One of 9 crystals of four elements is to be found whose density is 6.66 g/cm³, to within 0.10 g/cm³. PBEsol+U calculations in the unnamed plane-wave code treat one candidate at a time.

Known beforehand is the mean atomic mass of every candidate:

| candidate | mean atomic mass (u) |
|---|---|
| KLaTi2O6 (P4/mmm) | 37 |
| La2ScFeO6 (P4/mmm) | 47 |
| La2AlFeO6 (Fm-3m) | 46 |
| Sr2TiSnO6 (P4/mmm) | 44 |
| ScFeBi2O6 (P4/mmm) | 61 |
| Mg3Zn2CdO6 (P31m) | 34 |
| TaPb2BiO6 (P4/mmm) | 90 |
| KLaZr2O6 (P4/mmm) | 46 |
| BaZnSO (Cmcm) | 63 |

The choice uses a trend from earlier results for crystals of four elements: where the mean atomic mass is higher, the density is mostly higher.

1. For ScFeBi2O6, the first candidate, the density is 8.52 g/cm³.
2. Since the value is too high, the next candidate has a lower mean atomic mass: Sr2TiSnO6, with 44 u. Result: 5.76 g/cm³.
3. A straight line through the last two results puts the target at a mean atomic mass of about 50 u. Of those left, La2ScFeO6 (47 u) is nearest and gives 6.58 g/cm³.

The search is over: this is the crystal sought. Total: three runs.